The aim is the biaxial strain in the (0001) plane at which InSe (P-6m2) has a maximum zone-centre phonon frequency without LO shift of 234 cm⁻¹ (tolerance 1 cm⁻¹). Runs were done with LDA in CP2K. There are no runs outside -2.4, -1.6, -0.8 and 0 %, so intermediate settings cannot be checked.

Starting at 0 % gives 231 cm⁻¹. Too low at the extreme setting means the remaining settings are all on one side. The next run uses −1.6 % and returns 237 cm⁻¹.

A straight-line estimate through the last two runs gives about −0.80 %. Running the nearest setting, −0.8 %, yields 234 cm⁻¹. The target was 234 cm⁻¹, and this result is within the tolerance, which ends the search.